The task is to find which of 15 crystals that contain potassium has a Debye temperature of 597.6 K, to within 10.0 K. The Debye temperature is calculated for one candidate at a time with PET-OMAD-S in UPET. The table below lists the volume per atom of every candidate, as obtained in earlier calculations.

| candidate | volume per atom (Å³) |
|---|---|
| KTcO4 (I4_1/a) | 16.85 |
| KO (P6_3/mmc) | 17.64 |
| RbK3Cl4 (Pm-3m) | 31.71 |
| K4Ag2AsP (C2/m) | 28.08 |
| KSnAs (P6_3mc) | 30.77 |
| KSbO3 (R-3) | 15.47 |
| KNa3F4 (Pm-3m) | 14.53 |
| K2HCl (P4/mmm) | 27.91 |
| KZnSb (P6_3/mmc) | 30.43 |
| KNaAl2Te4 (I422) | 29.59 |
| K7NaS4 (P-43m) | 31.69 |
| K2Ca2SbAs (P4mm) | 35.14 |
| K4Br3Cl (Pm-3m) | 34.04 |
| K3W4O12 (Im-3m) | 12.42 |
| RbK3I4 (Pm-3m) | 44.44 |

The selection draws on earlier results for crystals that contain potassium, in which a larger volume per atom has mostly been accompanied by a lower Debye temperature. First candidate: KZnSb, giving a Debye temperature of 230.4 K. This is below the target, so a crystal with a smaller volume per atom was chosen next: K3W4O12, whose volume per atom is 12.42 Å³. It gives 594.1 K. This is the crystal sought, and the search ends after two runs.